## Finding the biaxial strain in the (001) plane that gives EuBi2BrO4 (P4/mmm) a target in-plane stress

This work finds, by PET-OMat-S calculations with UPET, the biaxial strain in the (001) plane for which the in-plane stress of EuBi2BrO4 (P4/mmm) equals -5.234 GPa to within 0.500 GPa. Runs are available at -2.4, -1.2, +1.2 and +2.4 % and at no intermediate values.

The first run, at -1.2 %, gives -2.385 GPa.

Physical reasoning sets the next step: more stretching needs more tensile stress. As the value is too high, the search continues at -2.4 % and obtains -5.036 GPa.

The result agrees with the target of -5.234 GPa within the tolerance, and the search is complete.